### Exercise: screening crystals with the spinel structure for a target band gap

We are given 14 crystals with the spinel structure. We look for one whose band gap equals 4.628 eV to within 0.200 eV. Each candidate is calculated separately with PBE in VASP. Earlier calculations provide one number per candidate, the formation energy. The table shows them.

```
candidate  formation energy (eV/atom)
MgV2O4                          -2.42
Al2CdS4                         -0.95
Mg2ZrO4                         -2.99
Sc2CdO4                         -2.85
Ga2CdO4                         -1.63
Mg2SiO4                         -2.77
Li2ZnCl4                        -1.55
Mn2NiS4                         -0.61
Y2MgSe4                         -1.72
Mg2SnO4                         -2.26
Ni2CuO4                         -0.79
LiMn2S4                         -0.75
Al2CdTe4                        -0.39
Al2CdSe4                        -0.77
```

Earlier results for crystals with the spinel structure show a trend. Those with a higher formation energy mostly have a smaller band gap. We use this to guide the choice.

First we take Ga2CdO4. Its band gap is 1.566 eV. This is too low. So we choose a crystal with a lower formation energy: Mg2ZrO4, with -2.99 eV/atom. It gives 4.514 eV. This is within the tolerance. So this crystal is the one we were looking for.